Crystals with the rock-salt structure that contain tellurium screened by longitudinal speed of sound

We look for a longitudinal speed of sound of 3.0 km/s, within 0.1 km/s, among 8 crystals with the rock-salt structure that contain tellurium. The longitudinal speed of sound is calculated with PBEsol in Quantum ESPRESSO 7.5, one candidate at a time. For each candidate we already know the mean atomic mass. The table lists it.

\begin{tabular}{lr}
\hline
candidate & mean atomic mass (u) \\
\hline
GeTe & 100.1 \\
HgTe & 164.1 \\
MgTe & 76.0 \\
CaTe & 83.8 \\
MnTe & 91.3 \\
SrTe & 107.6 \\
CdTe & 120.0 \\
ZnTe & 96.5 \\
\hline
\end{tabular}

We can lean on earlier results for crystals with the rock-salt structure that contain tellurium. In those, crystals with a higher mean atomic mass mostly had a lower longitudinal speed of sound. The choice follows this trend.

We start with SrTe. The result is 3.6 km/s. This is too high, so we go to a crystal with a higher mean atomic mass. That is HgTe, with 164.1 u. Its result is 3.0 km/s. The search is over after two runs: this crystal is the one we were looking for.